In this part we want to find which of 10 crystals that contain phosphorus has an estimated Vickers hardness of 5.15 GPa, within 0.04 GPa. The estimated Vickers hardness is calculated for one candidate at a time with GFN1-xTB in tblite 0.8.0.

We start from the bulk moduli of the candidates, which were calculated before:

\begin{tabular}{lrr}
\hline
candidate & structure & bulk modulus (GPa) \\
\hline
Al2InP3 & P3m1 & 69 \\
Al4GaIn3As2P6 & Cm & 68 \\
Al3As2P & I-4m2 & 68 \\
Al2Ga5InSb2P6 & Fmm2 & 68 \\
Al3AsP2 & P3m1 & 69 \\
Al5SbP4 & Imm2 & 71 \\
Ga7As5P2 & R3m & 60 \\
Al4AsP3 & Pmm2 & 70 \\
Al3Ga2InAs4P2 & P1 & 54 \\
Al3As2P & Cmc2\_1 & 68 \\
\hline
\end{tabular}

Among crystals that contain phosphorus, earlier results show that a higher estimated Vickers hardness is mostly found where the bulk modulus is higher. This guided our choice. The first candidate is Al4GaIn3As2P6, and its estimated Vickers hardness comes out as 4.13 GPa. This is too low, so next we tried a crystal with a higher bulk modulus: Al5SbP4, whose bulk modulus is 71 GPa. It gives 5.15 GPa. This matches 5.15 GPa within the tolerance, so the search is over.